**Finding the biaxial strain in the (001) plane that gives BaPbO3 (Imma) a prescribed mean nearest-neighbour distance**

For BaPbO3 (Imma), the mean nearest-neighbour distance depends on the biaxial strain in the (001) plane. The aim is to find the setting that gives 2.3252 Å within a tolerance of 0.0008 Å, and PET-OMat-S calculations in UPET are used for this. Calculations can be carried out at the following settings only: 0, +0.8, +1.6 and +2.4 %.

A starting value of 2.3196 Å is obtained at +1.6 %. The next setting is fixed by the observation that stretching a crystal usually moves its atoms apart. As the present value is too low, the run is made at +2.4 %. It gives 2.3253 Å. This value is accepted, as it lies within the tolerance of the target. If the results are interpolated, exactly 2.3252 Å is expected at about +2.386 %.